In this exercise we search among 8 sheets that contain hydrogen for one whose electron affinity is 2.8 eV within 0.1 eV. Each candidate is calculated in turn with r2SCAN+D3(BJ) in GPAW 26.7.0.

We start from what earlier calculations have already established, namely the band gap of each candidate, given in the table that follows.

```
candidate	form	band gap (eV)
SnH4N2F2	2 layers	4.1
AlHO2	2 layers	5.2
CaH2O2	2 layers	4.5
ScHO2	2 layers	5.0
CdH2O2	single layer	2.9
MgCdH4O4	2 layers	3.1
ZnCdH4O4	single layer	2.9
SiH	single layer	2.4
```

For sheets that contain hydrogen, earlier results indicate that band gap and electron affinity mostly run against each other. A larger band gap tends to mean a smaller value of electron affinity, and we let this steer the search. Beginning with CdH2O2, we find 1.8 eV. That falls short, so we pick a candidate with a smaller band gap, namely SiH (2.4 eV), which yields 2.8 eV. This crystal is therefore the one we were looking for.